# Looking through crystals that contain bromine to match a required effective hole mass

I wanted to find out which of 11 crystals that contain bromine had an effective hole mass of 0.881 mₑ, within 0.040 mₑ. The candidates were calculated one at a time with PBE+D3 in SIESTA.

For each candidate, the minimum direct gap was known from earlier calculations. The values were as follows.

```
candidate,structure,minimum direct gap (eV)
LiAuIBr,P3m1,0.875
Bi2IBr,Cm,0.344
BaBrF,P4/nmm,5.210
BaCaBr2F2,R3m,5.011
MgHgBr4,P-4m2,2.210
Mg4CBr4,I4/mmm,1.030
Cs2BaSnBr5Cl,Amm2,1.901
Cs2CdSnBr5Cl,Amm2,1.667
Ag2BrF,P4/nmm,1.774
K2SnPbBr6,P4/mmm,0.876
Cs2SnPbBr5Cl,Amm2,0.918
```

For crystals that contain bromine, earlier results had shown that a larger minimum direct gap mostly went with a larger effective hole mass. The next candidate was chosen with this in mind.

The first calculation was for LiAuIBr, and the result was 0.797 mₑ. Because the result was too low, the search turned to a larger minimum direct gap. Mg4CBr4, with a minimum direct gap of 1.030 eV, gave 0.404 mₑ. Against the rule of thumb, Mg4CBr4 took the result further from the target. The minimum direct gap was clearly not the only thing that counted, and the search went on. Because the result was too low, the search turned to a larger minimum direct gap. MgHgBr4, with a minimum direct gap of 2.210 eV, gave 1.201 mₑ. The last two results, joined by a straight line, pointed to a minimum direct gap of about 1.736 eV. The next candidate was therefore Ag2BrF, with 1.774 eV, and it gave 0.885 mₑ. The result was within the tolerance, so this crystal was the one looked for.